Adjusting strain along [001] under uniaxial stress to reach a target density in VNiCu (Imm2)

Target: a density of 8.66 g/cm³ for VNiCu (Imm2), within 0.01 g/cm³. Setting varied: strain along [001] under uniaxial stress. Method: LDA in the unnamed code. For this question, the choice is limited to -3, -1.5, 0, +1.5 and +3 %, since those are the only settings at which runs are possible.

The first run, at 0 %, gives 8.72 g/cm³. At this point the result is too high. It is known that stretching a crystal usually lowers its density. Following that, the next run uses +1.5 %, and the value there is 8.66 g/cm³. This falls inside the tolerance, so no further runs are needed. In total the search took two runs.